Which strain along [0001] under uniaxial stress brings the density of Ba2NdSbO6 (R-3) to 6.542 g/cm³, within 0.004 g/cm³? CHGNet 0.3.0 calculations in the chgnet package give the answer. Calculations can be done at -3.6, -2.4, -1.2 and 0 % and at no other settings.

The first run, at 0 %, gives 6.486 g/cm³.

The value so far is too low. Since stretching a crystal usually lowers its density, the next run uses -2.4 %, which gives 6.542 g/cm³.

That is close enough to the target of 6.542 g/cm³, and the search stops after two runs.